Crystals of space group F-43m: identification of a crystal with a specified elastic constant C44

Task: among 14 crystals of space group F-43m, find one with an elastic constant C44 of 17.12 GPa ± 4.00 GPa. Candidates are calculated one by one with PET-OMat-S in UPET. Earlier calculations give the volume per atom of all candidates. They are collected in the following table.

```
candidate,volume per atom (Å³)
TiCuPbH6,11.06
TiMnTlPt,16.99
NiCuRhRu,12.92
MnNiAgGe,14.52
AlCo4W,11.80
YMgCdAu,21.81
TiAlCoMo,14.32
AlNiCu2,11.96
LiInPtPb,19.96
MgAl4CoO8,9.76
ScTaV4,15.79
Fe2CoGe,11.67
TaMnAlNi,13.39
LiInCdNi,16.23
```

In earlier results for crystals of space group F-43m, the elastic constant C44 is mostly lower where the volume per atom is larger. This was taken as a guide for the search among crystals of space group F-43m.

For AlCo4W, taken first, the elastic constant C44 is found to be 113.00 GPa.

To bring the value down, LiInPtPb is calculated (volume per atom 19.96 Å³, larger): 14.51 GPa.

The crystal sought is therefore this one. No further candidates were examined.